How to tune the volume per atom of NiPd (P-3m1) through the biaxial strain in the (0001) plane

For NiPd (P-3m1), we want to find the biaxial strain in the (0001) plane at which the volume per atom comes to 12.95 Å³, within 0.02 Å³. We answer this with calculations using MEAM in LAMMPS. Only the following settings are open to us for calculations: -3, -2, -1 and 0 %. Any answer must come from one of these.

The first run, at 0 %, gives 13.12 Å³.

Let us use what we know from physics. The current value is too high, and stretching a crystal usually gives it more volume. That points us toward −1 %, and the calculation gives 12.96 Å³. This is within the tolerance, so we stop. In total the search needed two runs.